We search 9 crystals of space group R-3m that contain nitrogen for an elastic constant C44 of 80.41 GPa, within 3.00 GPa. Each candidate is calculated in turn with PBEsol in Quantum ESPRESSO. The table below gives the formation energy of every candidate. These values come from earlier calculations.

| candidate | formation energy (eV/atom) |
|---|---|
| Sr2N | -0.6544 |
| HfZnN2 | -1.0259 |
| YScIn2N4 | -0.9037 |
| YAlN2 | -1.4013 |
| Al4InN5 | -0.9855 |
| Y3InN4 | -1.3829 |
| Y3GaN4 | -1.3896 |
| YSc2InN4 | -1.4417 |
| Al2PN | -0.5211 |

Earlier work on crystals of space group R-3m that contain nitrogen shows a trend. A higher formation energy mostly comes with a lower elastic constant C44. The next candidate is chosen with this in mind.

For YSc2InN4, the first candidate, the elastic constant C44 is 104.78 GPa.

The result is too high. We turn to a higher formation energy and choose Y3GaN4 (-1.3896 eV/atom). It yields 81.24 GPa.

This is the crystal that was sought.